Finding the biaxial strain in the (001) plane at which CoNiSi4 (P4/mmm) reaches a target mean nearest-neighbour distance

Using PET-MAD-S 1.6 in UPET, we search for the biaxial strain in the (001) plane at which the mean nearest-neighbour distance of CoNiSi4 (P4/mmm) equals 2.2850 Å within 0.0020 Å. In this exercise, calculations are limited to -2, -1, 0, +1 and +2 %.

Starting at 0 %, we obtain 2.3012 Å. At this point the result is too high, and stretching a crystal usually moves its atoms apart. The search therefore continues with -1 %, which yields 2.2925 Å.

A straight line through the last two runs reaches the target at about -1.9 %. The nearest available setting is -2 %, which gives 2.2845 Å. The result is within the tolerance, and the search is finished after three runs.